### Finding the thickness of a film with (10-11) faces that gives CaSi2 (R-3m) the wanted mean nearest-neighbour distance

We want the thickness of a film with (10-11) faces that brings the mean nearest-neighbour distance of CaSi2 (R-3m) to 2.584 Å, allowing 0.001 Å either way. Calculations with PBEsol in VASP settle this. Calculations are only available at the following settings: 9.7, 12.9, 16.1 and 19.4 Å.

We start at 12.9 Å, which gives 2.580 Å. The result is too low, and with just one run the direction is unclear. We therefore try 16.1 Å, which gives 2.584 Å. That falls within the tolerance, which finishes the search after two runs.